## Picking out a crystal of wanted band gap from crystals of space group Fm-3m that contain chlorine

Among 15 crystals of space group Fm-3m that contain chlorine, we look for a band gap of 2.00 eV within 0.20 eV. Candidates are run one after another with PBEsol in Quantum ESPRESSO.

For each candidate, the mean nearest-neighbour distance from earlier calculations is as follows.

| candidate | mean nearest-neighbour distance (Å) |
|---|---|
| Na2TiCl6 | 2.555 |
| LaCl3 | 3.030 |
| Li6CoCl8 | 2.470 |
| Rb2InCuCl6 | 2.677 |
| Cs2PdCl6 | 2.607 |
| Rb3ScCl6 | 2.804 |
| Cs2AgBiCl6 | 2.874 |
| Cs3ScCl6 | 2.846 |
| Cs2TeCl6 | 2.802 |
| K3ScCl6 | 2.764 |
| Cs2SeCl6 | 2.679 |
| Cs2PtCl6 | 2.609 |
| Cs2NaScCl6 | 2.739 |
| Rb2SnCl6 | 2.696 |
| K2PtCl6 | 2.563 |

For crystals of space group Fm-3m that contain chlorine, earlier results mostly pair a larger mean nearest-neighbour distance with a larger band gap. Candidates are picked with this in mind. Starting from Li6CoCl8, the calculated band gap is 0.00 eV. With the result too low, we turn to Cs2SeCl6, which has a larger mean nearest-neighbour distance (2.679 Å). Result: 2.59 eV. The linear estimate from the last two results is a mean nearest-neighbour distance of about 2.631 Å. Cs2PtCl6, with 2.609 Å, is nearest among those left and gives 1.94 eV. This crystal is the one sought, so the search ends after three runs.